We search for the pressure that sets the mean nearest-neighbour distance of Ge2TeS (P4/mmm) to 2.852 Å within 0.004 Å. Each run uses PBE in GPAW 26.7.0. Calculations are available only at 0, 1.5, 3 and 6 GPa.

We begin with 0 GPa, which gives 2.876 Å. The result to date is too high. The next step follows from the fact that pressure usually brings the atoms closer together. Setting 1.5 GPa gives 2.851 Å. With this result inside the tolerance, the search stops.